Exercise: find the shear strain between [001] and [100] for which the mean nearest-neighbour distance of FeNi (P4/mmm) equals 2.478 Å to within 0.001 Å. We use SCAN+rVV10, as implemented in VASP. The allowed settings are 0, +1.12, +2.25 and +3.38 %, and no others.

Step 1: run at 0 %. The value is 2.485 Å. The first setting lies at the end of the range. Its value is too high. So the search continues on the one side that is left, with +2.25 %. This gives 2.468 Å. The linear estimate is +0.9 %. Of the available settings, +1.12 % is nearest. It yields 2.478 Å. The value matches the target within the tolerance. The search is complete after three runs.